Effective electron mass across crystals of 5 elements: locating a match

One candidate at a time, r2SCAN calculations in GPAW give the effective electron mass of 13 crystals of 5 elements until one reaches 1.705 mₑ, within 0.060 mₑ. Earlier calculations give the band gap of each candidate:

| candidate | band gap (eV) |
|---|---|
| RbZn2BCl2O3 (R32) | 4.4 |
| BaCaZrHfO6 (F-43m) | 4.0 |
| LuNbSiGeO8 (I-4m2) | 3.3 |
| ZrGeSn2Se4S4 (C2) | 1.7 |
| Si4GeSn2PbO16 (Cm) | 2.3 |
| Zn3CdTeSe2S (Cm) | 1.3 |
| RbZnCO3F (P-6m2) | 1.7 |
| K3Ta2NbB2O12 (Amm2) | 2.9 |
| CsRbAl2As2O7 (Imm2) | 4.1 |
| Sr2CaMgC4O12 (Pm) | 5.2 |
| Zn4SiGeSn2N8 (P1) | 1.7 |
| CsKInAgCl6 (F-43m) | 1.6 |
| SrCaZrHfO6 (F-43m) | 4.1 |

Among crystals of 5 elements, those with a larger band gap mostly have a larger effective electron mass, according to earlier results. The choice follows that.

Starting with Si4GeSn2PbO16 gives 0.353 mₑ. The last result is below the target, so the search moves to a larger band gap. Sr2CaMgC4O12, with 5.2 eV, gives 1.702 mₑ. That matches 1.705 mₑ within the tolerance, so this is the crystal.